Searching films that contain tellurium for a wanted electron affinity

This entry searches 9 films that contain tellurium for one with an electron affinity of 3.70 eV, allowing 0.04 eV. I calculate candidates in turn with revPBE, using GPAW. Structural relaxation was done beforehand with PBEsol.

Earlier calculations provide the band gap for all candidates, listed here.

| candidate | crystal structure | film | band gap (eV) |
|---|---|---|---|
| ZnSnTeC(11-20) | R3m | 7.6 Å | 0.467 |
| ZnCdTeSe(11-20) | P3m1 | 8.5 Å | 1.746 |
| SnTe(001) | rock salt | 6.3 Å | 0.622 |
| Zn2TeS(11-20) | R3m | 8.1 Å | 2.002 |
| Zn2TeSe(110) | – | 8 Å, Te at the surface | 1.807 |
| Mg2Zn2TeSe3(11-20) | – | 8 Å, Te at the surface | 2.508 |
| WSnTe2S2(110) | Imm2 | 5.4 Å | 0.543 |
| MgZnCdTe3(10-10) | P6_3mc | 3.9 Å | 2.285 |
| Ge3Sn3Te3SeS2(010) | Cm | 12.4 Å | 0.773 |

The choice is guided by earlier results for films that contain tellurium. In these, crystals with a larger band gap mostly have a smaller electron affinity.

1. The calculation for WSnTe2S2(110), the first candidate, gives 4.46 eV.
2. Since the value is too high, a larger band gap is needed. ZnCdTeSe(11-20) has 1.746 eV and gives 3.60 eV.
3. The value falls short, so I move to Ge3Sn3Te3SeS2(010), where the band gap is smaller (0.773 eV). It gives 3.72 eV.

So this is the crystal that fits the target of 3.70 eV. The search ends after three runs.